We want a crystal with an elastic constant C11 of 463.9 GPa, give or take 20.0 GPa, from a set of 14 crystals of three elements. Each candidate gets its own PET-OMat-S calculation in UPET. For reference, the table below gives the volume per atom of the candidates, taken from earlier calculations.

| candidate | volume per atom (Å³) |
|---|---|
| Al3Ni5Ge2 (P4/mmm) | 12.39 |
| RuMo5N6 (P-3m1) | 10.01 |
| ScTiSi (P4/nmm) | 18.17 |
| MnCo6O8 (Fm-3m) | 10.42 |
| TaAl10Cu (R-3) | 16.12 |
| Ga5SbP6 (P3m1) | 22.36 |
| Ta2OsMo (Heusler) | 16.45 |
| CsLiCl2 (P4/nmm) | 29.53 |
| NbSi2C3 (P3m1) | 11.80 |
| LiNbO3 (R-3) | 11.62 |
| Co2PdSi6 (P-3m1) | 13.85 |
| ThGa2Ru2 (I4/mmm) | 18.59 |
| ZrCoP (half-Heusler) | 15.36 |
| Al2PtIr (P4/mmm) | 14.26 |

Earlier results for crystals of three elements show that those with a larger volume per atom mostly have a lower elastic constant C11. We use this to choose the next candidate.

The search opens with ScTiSi, whose elastic constant C11 is 138.9 GPa. The last result sits below the target. Next comes RuMo5N6, with its smaller volume per atom of 10.01 Å³, and it gives 473.8 GPa. That matches 463.9 GPa within the tolerance, so this is our crystal.